### Dependence of the mean nearest-neighbour distance of Hf4WC5 (R-3m) on strain along [0001] under uniaxial stress

At which strain along [0001] under uniaxial stress does the mean nearest-neighbour distance of Hf4WC5 (R-3m) come to 2.2735 Å, within a tolerance of 0.0004 Å? This is established through calculations with PBE using CP2K. The set of permitted settings comprises 0, +0.8, +1.6 and +2.4 % and nothing beyond these.

The search begins at 0 %, where the result is 2.2653 Å.
It is known that stretching a crystal usually moves its atoms apart. As the value at this stage is too low, the search proceeds to +0.8 %, which gives 2.2679 Å.
A straight line fitted to the last two values meets the target at approximately +2.52 %. The run at +2.4 %, the setting closest to this estimate, returns 2.2734 Å.
With this result the target of 2.2735 Å is met within the tolerance, and the search is complete.